The goal is a Young's modulus of 81.5 GPa, to within 6.0 GPa, among 13 crystals that contain oxygen. Candidates are calculated one after another with PBE in VASP.

Earlier calculations give the following formation energies for the candidates.

| candidate | formation energy (eV/atom) |
|---|---|
| MgPdO2 (Pmna) | -1.510 |
| MnCdO2 (C2/m) | -1.148 |
| SiO2 (P6_222) | -2.800 |
| Ca6Ge2SO (Fm-3m) | -1.248 |
| Ta2Zn2O7 (Fd-3m) | -2.169 |
| Cd2Sn3O8 (C2/m) | -1.458 |
| Sc3AlO6 (R3) | -3.359 |
| Ti2SnPbO6 (P4mm) | -2.330 |
| ZrSi2SnO8 (Immm) | -2.405 |
| Cu3AuSO (R3m) | -0.218 |
| NaLi2Rh3O6 (C2/m) | -1.204 |
| YAlO3 (R32) | -3.114 |
| LuYTa2O8 (P2) | -3.291 |

Guide for the choice: in earlier results for crystals that contain oxygen, the Young's modulus was mostly lower where the formation energy was higher.

Sc3AlO6 comes first and gives 227.2 GPa. Above the target. Next is MgPdO2, whose formation energy is higher at -1.510 eV/atom, with a result of 96.6 GPa. A straight line through the last two results gives a target formation energy of about -1.296 eV/atom. Ca6Ge2SO, at -1.248 eV/atom, is the closest one left and yields 79.5 GPa. The crystal fits the target 81.5 GPa. The search is finished.